**The minimum optical phonon frequency of crystals of space group Imm2 that contain sulfur: a targeted search**

The question is which of 12 crystals of space group Imm2 that contain sulfur has a minimum optical phonon frequency of 21.60 cm⁻¹, within 3.00 cm⁻¹. We calculate the minimum optical phonon frequency for one candidate at a time, with PBEsol in VASP 6.6.1. We already know the mean atomic mass of all candidates, as listed here.

| candidate | mean atomic mass (u) |
|---|---|
| In2SeS2 | 75 |
| Al2Se2S | 49 |
| Cd5TeSe2S2 | 91 |
| Ga2Se2S | 66 |
| BeHg2Te2S | 116 |
| In2Se2S | 84 |
| Zn3TeSeS | 72 |
| Zn3SeS2 | 57 |
| Mg3Se2S | 44 |
| MgHg2Te2S | 119 |
| MgCd2S3 | 58 |
| CdHg4S5 | 108 |

Among crystals of space group Imm2 that contain sulfur, a higher mean atomic mass mostly goes with a lower minimum optical phonon frequency, as earlier results show. We use this to choose which candidate to calculate. The first calculation, for Ga2Se2S, gives 79.28 cm⁻¹. We are above the target and go to a higher mean atomic mass: the calculation for MgHg2Te2S, with a mean atomic mass of 119 u, yields 13.91 cm⁻¹. Joining the two latest results by a straight line, we expect the target near a mean atomic mass of 113 u. We take BeHg2Te2S, whose mean atomic mass of 116 u is nearest, and obtain 12.43 cm⁻¹. Contrary to the rule of thumb, BeHg2Te2S took us further from the target. The mean atomic mass evidently does not decide everything, and the search goes on. Since we are below the target, we move to a lower mean atomic mass. CdHg4S5, at 108 u, gives 23.19 cm⁻¹. Hence this crystal is the one we set out to find, and the search ends.